### Finding the strain along [0001] under uniaxial stress that gives ZnS (P6_3mc) a target maximum zone-centre phonon frequency without LO shift

You vary the strain along [0001] under uniaxial stress for ZnS (P6_3mc) until its maximum zone-centre phonon frequency without LO shift comes to 335.75 cm⁻¹ within 0.80 cm⁻¹. The calculations run in the unnamed code with PBE. You can run the calculation only at -4.5, -3, -1.5 and 0 %.

A first calculation at 0 % gives 325.59 cm⁻¹. Since the first run sits at an end of the available range and falls short of the target, the search continues on the one side that is left. The next run uses −1.5 % and gives 330.32 cm⁻¹.

A straight line through the two latest points meets the target at roughly −3.2 %. At −3 %, the nearest setting, the result is 335.72 cm⁻¹. This lies within the tolerance, so the search stops.